Tuning the volume per atom of PH2SeC8F3 (P-1) by pressure

Calculations with rVV10 in the unnamed code are used to find the pressure that gives PH2SeC8F3 (P-1) a volume per atom of 11.248 Å³, with a tolerance of 0.100 Å³. Runs are available at 0, 1.5, 3 and 6 GPa and at no intermediate or further settings.

The first calculation is done at 0 GPa and gives 12.687 Å³. So far the result is too high. From physics, pressure lowers the volume per atom. Accordingly, 1.5 GPa was run next, and it gave 11.774 Å³.

A straight line through the last two runs reaches the target at about 2.4 GPa. The nearest available setting is 3 GPa, which gives 11.221 Å³. Since this is close enough to 11.248 Å³, the search is complete.

The runs described above are listed in the following table in order of execution.

```
pressure (GPa)  volume per atom (Å³)
0                             12.687
1.5                           11.774
3                             11.221
```